Locating the thickness of a film with (110) faces at which GaIr (CsCl type) attains a required surface energy

At which thickness of a film with (110) faces does the surface energy of GaIr (CsCl type) come to 1.122 J/m² within 0.020 J/m²? This was determined from a series of PBE calculations performed with GPAW. Runs are available at 4.3, 6.5, 8.7 and 10.8 Å and at no other settings.

The initial setting of 6.5 Å results in 1.260 J/m².

As the result lies above the target and one point alone does not show which way to proceed, we tried 4.3 Å next, obtaining 1.541 J/m².

The previous step increased the deviation from the target. The next setting, 8.7 Å, lies on the opposite side and gives 1.166 J/m².

As the value moved towards the target without reaching it, we went on to 10.8 Å, where the result is 1.109 J/m².

As this falls within the tolerance, the search stops, having taken four runs in total.